Uniaxial strain along z needed for a given volume per atom in Cu3N (Pm-3m)

For Cu3N (Pm-3m), the aim is to locate the uniaxial strain along z at which the volume per atom equals 12.50 Å³ within 0.02 Å³. The runs below were done with LDA in the unnamed code. For this question the available runs cover -3, -2.4, -1.8, -1.2, -0.6 and 0 % only.

At 0 %, the starting point, the calculation yields 12.88 Å³.

So far the result is too high. It is known that stretching a crystal usually gives it more volume, so −0.6 % is the natural next step, and it gives 12.80 Å³.

A linear estimate from the last two results puts the target near −2.85 %, so the next run is at −3 %, the closest setting available, and gives 12.49 Å³.

This result lies within the tolerance, and the search ends.

The runs described above are listed in the table below in the order in which they were made.

```
strain (%)	volume per atom (Å³)
0	12.88
-0.6	12.80
-3	12.49
```